The formation energy of crystals that contain aluminium compared with a target value

Among 10 crystals that contain aluminium, a crystal with a formation energy of -1.42 eV/atom, within 0.05 eV/atom, is sought. Calculations with LDA in SIESTA 5.4.2 are carried out for one candidate after another.

The following table lists the candidates together with their mean nearest-neighbour distance, taken from earlier calculations.

| candidate | structure | mean nearest-neighbour distance (Å) |
|---|---|---|
| AlGaSbN | R3m | 2.1018 |
| GaAlN2 | P3m1 | 1.8952 |
| AlGaInP3 | Imm2 | 2.3894 |
| Zr2AlSi2 | Immm | 2.5494 |
| AlB4N5 | Cm | 1.4656 |
| Al3SbN2 | P3m1 | 2.0228 |
| AlGa6InAs8 | Pm | 2.4457 |
| Al2In6Sb2As5P | Imm2 | 2.5364 |
| Al4NiPtRu2 | R-3m | 2.4947 |
| AlGaIn2As4 | R3m | 2.5051 |

In the earlier results for crystals that contain aluminium, the formation energy was mostly higher for crystals whose mean nearest-neighbour distance is larger. This trend guided the order in which candidates were examined. For the first candidate, AlB4N5, a value of -1.51 eV/atom is found. The last value lies below the target. Moving to a larger mean nearest-neighbour distance, GaAlN2 (1.8952 Å) is calculated, and -1.43 eV/atom is obtained. The target of -1.42 eV/atom is matched within the tolerance by this crystal, and the search was closed after two runs.